Problem: find the share of S replaced by Se for which the density of HfSnS4 (P3m1) is 5.822 g/cm³, within 0.070 g/cm³. Method: calculations with PBE+D3(BJ), carried out in the unnamed plane-wave code. Only the settings 0, 37.5, 50, 87.5 and 100 % are available for the runs, so the answer has to be one of these.

The first run, at 100 %, gives 6.711 g/cm³. Next comes 87.5 %, which gives 6.535 g/cm³. It is chosen because the first run, made at the extreme setting, gave a value that was too high, so only settings on the opposite side are left to try. From a straight line through the two latest points, the target should be near 37 %. At 37.5 %, the nearest possible setting, we get 5.835 g/cm³. This meets the target of 5.822 g/cm³ within the tolerance, and the search ends.

Every calculation mentioned above appears in the table below, listed in the order it was run.

```
share replaced (%)  density (g/cm³)
100                           6.711
87.5                          6.535
37.5                          5.835
```